**The band gap of crystals that contain chlorine: a search for a target value**

The question is this. Which of 13 crystals that contain chlorine has a band gap of 3.01 eV, within 0.10 eV? The band gap is calculated for one candidate at a time, with PBEsol in GPAW 26.7.0. For each candidate, the formation energy has already been calculated. We collect these values here.

| candidate | formation energy (eV/atom) |
|---|---|
| Na8Tl2Br2Cl7F (Pm) | -1.70 |
| K2SnCl6 (P2_1/c) | -1.55 |
| Rb2SI3Cl3 (R3m) | -0.94 |
| KPbIBrCl (Pmmm) | -1.26 |
| KYBr2Cl2 (R3m) | -2.08 |
| BaSnNCl (R3m) | -0.82 |
| Cs2TiCl6 (Fm-3m) | -1.94 |
| Ag2AuCl3 (Cmcm) | -0.28 |
| Cu4BN2Cl (P4/mmm) | 0.17 |
| Co2As2PCl (P2_1) | -0.34 |
| In2CuAgCl8 (P-4) | -0.89 |
| NiCuCl4 (Cmmm) | -0.58 |
| CsRbTlSbCl6 (F-43m) | -1.40 |

Earlier results for crystals that contain chlorine show a pattern. Those with a higher formation energy mostly have a smaller band gap. This guides the choice of candidates. The search starts with K2SnCl6, which gives 2.84 eV. This is too low. The next candidate should have a lower formation energy. We take Na8Tl2Br2Cl7F, with a formation energy of -1.70 eV/atom. It gives 3.07 eV. With this result the target is met. The search ends here.